The question is which biaxial strain in the (0001) plane gives NaTiBrN (R3m) a Fermi velocity of 1.49 ×10⁵ m/s, within 0.02 ×10⁵ m/s. It is answered by calculations with AM05, carried out in SIESTA. Calculations are available only at the following settings: -1.5, 0, +1.5 and +3 %.

The first run, at 0 %, gives 1.52 ×10⁵ m/s. That exceeds the target, but one point alone does not indicate which way to go. A second run at +1.5 % gives 1.43 ×10⁵ m/s. Between the adjacent settings 0 % and +1.5 % the result passes through the target of 1.49 ×10⁵ m/s, but neither value is within the tolerance, so no setting is found. Of the two, 0 % comes closest, at 1.52 ×10⁵ m/s. By linear interpolation the target corresponds to approximately +0.5 %.